**Adjusting the strain along [100] under uniaxial stress to obtain a given density in Al2CuRu (Cmme)**

I looked for the strain along [100] under uniaxial stress at which the density of Al2CuRu (Cmme) reaches 6.61 g/cm³, within 0.01 g/cm³, by calculating it with MACE-MPA-0 in MACE 0.3.16. Only -2.4, -1.2, 0, +1.2 and +2.4 % can be used as settings.

I started at -1.2 %, which gives 6.75 g/cm³. The value so far is too high. Since stretching a crystal usually lowers its density, I moved to +1.2 %, which gave 6.66 g/cm³.

A linear estimate from the last two points gives about +2.5 %, so I chose the nearest available setting, +2.4 %. This yields 6.61 g/cm³. That is close enough to the target of 6.61 g/cm³, and no further runs were needed.